The aim was to find the biaxial strain in the (010) plane at which the mean nearest-neighbour distance of Pb6SeS5 (C2/m) reached 2.9955 Å within 0.0020 Å. This was determined from PET-OMat-S calculations in UPET 0.3.1. The grid of settings comprised -1.5, -0.75, 0, +0.75 and +1.5 % only.

The initial setting was -1.5 %, giving 2.9632 Å. The run so far had given a value that was too low. The next setting, 0 %, was taken on the side indicated because stretching a crystal usually moves its atoms apart. It yielded 2.9943 Å. This was within the tolerance, and the search ended.